## Finding the pressure that gives LuNiSb (half-Heusler) the wanted minimum direct gap

We look for the pressure that gives LuNiSb (half-Heusler) a minimum direct gap of 1.228 eV, within 0.008 eV, using PBEsol calculations in FLEUR. You may choose from 0, 2, 4 and 8 GPa, and no other settings are possible.

Starting at 2 GPa, the result is 1.266 eV. At this point the result is too high, but one run cannot show the direction. A second run at 8 GPa yields 1.385 eV. Taking a straight line through the last two points, the target falls at about 0.1 GPa. Running at the nearest setting, 0 GPa, gives 1.223 eV. The target of 1.228 eV is now met within the tolerance, and the search is complete.